At which biaxial strain in the (100) plane does the strain normal to the plane of Sn2SeS3 (Cm) come to 0.69 %, within 0.10 %? This is found out here by a series of calculations with PBE+D3(BJ), carried out in the unnamed plane-wave code. The choice of settings is limited, since a run can be set up only at -1.5, -0.75, +0.75 and +1.5 %.

At +0.75 %, the first run gives −0.76 %. A value that is too low has been obtained. As a crystal that is stretched in a plane usually gets thinner across it, the next run is made at −1.5 %. This run yields 1.37 %. A straight line through the last two runs reaches the target at about −0.78 %. The nearest setting available is −0.75 %, where 0.70 % is obtained. The target is therefore met within the tolerance, and the search ends here after three runs.